At which pressure does NiCu (R-3m) attain a Fermi velocity of 4.185 ×10⁵ m/s, within 0.007 ×10⁵ m/s? r2SCAN+rVV10 calculations in the unnamed plane-wave code address this. Within this study, simulations are restricted to 0, 2, 4 and 6 GPa.

We start at 0 GPa and obtain 4.084 ×10⁵ m/s. An initial calculation at the limit of the range gave a value below the target. Only settings in one direction are therefore left, and 4 GPa follows with 4.161 ×10⁵ m/s. A straight line through the last two runs reaches the target near 5.2 GPa. The nearest available setting, 6 GPa, gives 4.198 ×10⁵ m/s. No setting meets the tolerance. The target of 4.185 ×10⁵ m/s lies between the results for the neighbouring settings 4 GPa and 6 GPa, yet neither is close enough. The closest is 6 GPa, with 4.198 ×10⁵ m/s. A straight line between the two results reaches the target at about 5.3 GPa.